A search of films with (11-20) faces for a prescribed ionisation energy

Among 11 films with (11-20) faces, one is sought whose ionisation energy equals 5.93 eV to within 0.05 eV. Candidates are calculated in turn with PBE, using CP2K 2026.2. For each of the candidates, the band gap is already known from previous calculations and is shown below.

| candidate | crystal structure | film | band gap (eV) |
|---|---|---|---|
| Si3GeSnC3(11-20) | P3m1 | 6.8 Å | 0.4 |
| AlInTeC(11-20) | R3m | 7.2 Å | 0.7 |
| SnPbSeS(11-20) | R3m | 6.4 Å | 0.5 |
| InAuTe2(11-20) | R3m | 6.9 Å | 0.4 |
| Ge3Sn(11-20) | R3m | 6.4 Å, H-capped | 0.9 |
| SrPbF4(11-20) | R-3m | 6.3 Å | 4.4 |
| BaSrF4(11-20) | R-3m | 4.3 Å | 5.8 |
| ZnSiN2(11-20) | R3m | 7.7 Å | 1.2 |
| In2AsP(11-20) | R3m | 8.6 Å | 1.0 |
| MgZnO2(11-20) | R-3m | 6.1 Å | 1.0 |
| Al4AsP3(11-20) | R3m | 7.9 Å | 1.4 |

Among films with (11-20) faces, a larger band gap has generally gone together with a higher ionisation energy in earlier results, and the search makes use of this. In2AsP(11-20) is calculated first and gives 5.02 eV. A larger band gap is called for, as the last value was too low. For SrPbF4(11-20), with a band gap of 4.4 eV, the calculation gives 5.91 eV. This value agrees with the target of 5.93 eV within the tolerance, so this crystal is the one sought.